Finding the pressure that gives Ba2TiSnO6 (P4/mmm) the wanted lattice parameter a

For Ba2TiSnO6 (P4/mmm), we look for the pressure at which the lattice parameter a comes to 3.999 Å, allowing 0.006 Å either way. We use PBE in VASP for each calculation. One practical point before we go on: calculations can be done only at 0, 4, 8 and 16 GPa.

Our first run is at 0 GPa. It gives 4.119 Å. The value so far is too high. Since pressure usually shortens the lattice parameters, the next run uses 8 GPa, and it gives 4.052 Å.

If we draw a straight line through the last two results, it hits the target at about 14.3 GPa. We run the nearest available setting, 16 GPa, and get 3.998 Å. This result is within the tolerance, and we are done after three runs.

Below you will find all of the runs above, listed in the order in which they were done.

| pressure (GPa) | a (Å) |
|---|---|
| 0 | 4.119 |
| 8 | 4.052 |
| 16 | 3.998 |